To find a density of states near the Fermi level of 0.512 states/eV per atom, within 0.010 states/eV per atom, among 11 films that contain nickel, we evaluate the candidates one at a time with PBE in CP2K 2026.2. The following table reports the mean nearest-neighbour distance of each candidate as known from earlier calculations.

\begin{tabular}{lrrr}
\hline
candidate & crystal structure & film & mean nearest-neighbour distance (Å) \\
\hline
Ni4SiGe3(001) & – & 12 Å, Si at the surface & 2.337 \\
CoNi4Si5(001) & – & 11 Å, Co at the surface & 2.315 \\
NiAs2(100) & Pnnm & 9.3 Å & 2.322 \\
NiPdSiGe(010) & Pmc2\_1 & 11.9 Å & 2.384 \\
NiPtGe2(100) & Pmn2\_1 & 7.2 Å & 2.423 \\
VNi2RuSi4(110) & – & 8 Å, V at the surface & 2.434 \\
Ni2Sb3As(100) & – & 10 Å, As at the surface & 2.447 \\
LaNi2As2(100) & P4/nmm & 6.4 Å & 2.513 \\
Ni2PbSb3(100) & – & 10 Å, Pb at the surface & 2.532 \\
NiSi2(0001) & CdI2 type & 21.2 Å & 2.385 \\
TiAl3Ni(001) & – & 10 Å, Ni at the surface & 2.520 \\
\hline
\end{tabular}

Among films that contain nickel, a larger mean nearest-neighbour distance mostly goes with a higher density of states near the Fermi level, as earlier results show. The search uses this to pick candidates.

The first candidate is Ni4SiGe3(001), and its density of states near the Fermi level is 0.462 states/eV per atom. Since the value is too low, the search moves to NiSi2(0001), whose mean nearest-neighbour distance is larger at 2.385 Å. Its result is 0.449 states/eV per atom. Contrary to the rule of thumb, NiSi2(0001) takes the result further from the target. The mean nearest-neighbour distance evidently does not decide everything, and we continue. To raise the result, the next candidate is NiPtGe2(100), whose mean nearest-neighbour distance of 2.423 Å is larger. It gives 0.516 states/eV per atom. This matches the target of 0.512 states/eV per atom, and the search stops after three runs.